Calculations with AM05 in SIESTA are used to determine the pressure at which the density of LaSb (rock salt) equals 6.45 g/cm³, within 0.01 g/cm³. Calculations can be carried out at the following settings only: 0, 0.5, 1 and 2 GPa.

The first run, at 1 GPa, gives 6.51 g/cm³. The next setting is fixed by the observation that pressure raises the density. As the present value is too high, the run is made at 0.5 GPa. It gives 6.45 g/cm³. The target of 6.45 g/cm³ is thus met within the tolerance, and the search is complete after two runs.